### Finding a target effective hole mass among crystals of space group I4_1md

Out of 9 crystals of space group I4_1md, we look for a crystal whose effective hole mass comes to 1.1 mₑ, allowing 0.1 mₑ. Its effective hole mass is computed candidate by candidate with PBEsol in Quantum ESPRESSO 7.5. Earlier calculations give the minimum direct gap of each candidate, and these values are listed in the table below.

| candidate | minimum direct gap (eV) |
|---|---|
| Ba2S3 | 1.46 |
| HfSiO4 | 3.34 |
| GeSnO4 | 1.05 |
| TaAlO4 | 2.61 |
| SnSiO4 | 2.37 |
| TiSiO4 | 1.55 |
| ZrTiO4 | 2.54 |
| TaN | 0.85 |
| TaRhO4 | 0.98 |

Among crystals of space group I4_1md, a larger minimum direct gap has mostly gone together with a larger effective hole mass in earlier results, and the search uses this to decide which candidate to try.

The first candidate is SnSiO4, and its effective hole mass comes out as 1.4 mₑ. That result is too high, so a crystal with a smaller minimum direct gap comes next: TiSiO4, whose minimum direct gap is 1.55 eV. It gives 1.5 mₑ. The result for TiSiO4 moved away from the target, against the rule of thumb, so the minimum direct gap is clearly not all that counts. The search continues nonetheless. Since the value lies above the target, we turn to a crystal with a smaller minimum direct gap, namely TaN with 0.85 eV, and obtain 0.2 mₑ. A straight line through the last two results puts the target at a minimum direct gap of about 1.33 eV. Of the candidates left, Ba2S3 comes nearest, at 1.46 eV, and it gives 1.1 mₑ. This crystal is therefore the one the search was looking for.